Screening crystals that contain thallium for a given volume per atom

Which of 12 crystals that contain thallium has a volume per atom of 15.07 Å³, within 0.20 Å³? The volume per atom is calculated with PBE+U in VASP 6.6.1, one candidate at a time. The mean atomic mass of each candidate is already known. The table lists it.

| candidate | structure | mean atomic mass (u) |
|---|---|---|
| V4Tl2O9 | C2/m | 50 |
| VTlFeF6 | Imma | 47 |
| GaTl2FeF7 | Imma | 61 |
| Mn2In3TlO8 | R3m | 56 |
| MnTl3ReO8 | Cm | 76 |
| VTlGe3O9 | P-6c2 | 44 |
| AlTl2NiF7 | Imma | 57 |
| V4TlO8 | P1 | 41 |
| Sr2Tl2NiO6 | I4/mmm | 67 |
| CrTlAg2F6 | P4/mnc | 59 |
| SrMnTlO3 | Cmce | 66 |
| Na4Cr6TlO12 | P-1 | 35 |

Earlier work on crystals that contain thallium shows a trend. A higher mean atomic mass mostly comes with a larger volume per atom. The next candidate is chosen with this in mind.

For MnTl3ReO8, the first candidate, the volume per atom is 18.86 Å³.

The result is too high. We turn to a lower mean atomic mass and choose Mn2In3TlO8 (56 u). It yields 13.99 Å³.

Since the result is too low, CrTlAg2F6 comes next. Its mean atomic mass of 59 u is higher. The calculation gives 16.66 Å³.

By a straight line through the last two results, the target needs a mean atomic mass of about 57 u. We pick AlTl2NiF7, whose mean atomic mass of 57 u is closest. It gives 15.05 Å³.

This meets the target of 15.07 Å³, so the search ends here.